This section searches 12 crystals that contain zirconium for a formation energy of -2.63 eV/atom within 0.10 eV/atom, calculating one candidate after another with PBE in SIESTA. Known mean atomic mass of the candidates:

| candidate | structure | mean atomic mass (u) |
|---|---|---|
| Zr2NbRuN4 | Cmmm | 54.1 |
| Zr3HfN4 | Cmmm | 63.5 |
| ZrHfSe4 | P2_1/c | 97.6 |
| ZrMoO2 | P-6 | 54.8 |
| ZrGa2WO8 | Amm2 | 45.2 |
| Sc2ZrO5 | Cmc2_1 | 32.6 |
| ZrHfSnS6 | P3m1 | 64.5 |
| ZrHfH4 | C2/m | 45.6 |
| Zr2Cu | I4/mmm | 82.0 |
| ZrHfTiN3 | P3m1 | 59.9 |
| Zr2Ag | I4/mmm | 96.8 |
| Zr2SiGeO8 | Pmmm | 34.3 |

Earlier results for crystals that contain zirconium show that those with a higher mean atomic mass mostly have a higher formation energy. This guides the choice of the next candidate.

The first candidate is ZrHfSe4, with a formation energy of -1.25 eV/atom. The value is above the target, which calls for a lower mean atomic mass. ZrHfSnS6, at 64.5 u, gives -0.97 eV/atom. The result for ZrHfSnS6 does not follow the rule of thumb and moves away from the target. The mean atomic mass alone does not govern the outcome. The search continues. Since the value lies above the target, Sc2ZrO5 is chosen for its lower mean atomic mass of 32.6 u. It yields -3.59 eV/atom. A linear estimate gives about 44.3 u for the mean atomic mass required. Among the candidates not yet calculated, ZrGa2WO8 is closest at 45.2 u. Its result is -2.11 eV/atom. Since the value lies above the target, Zr2SiGeO8 is chosen for its lower mean atomic mass of 34.3 u. It yields -2.56 eV/atom. This crystal is the one sought, and the search ends after five runs.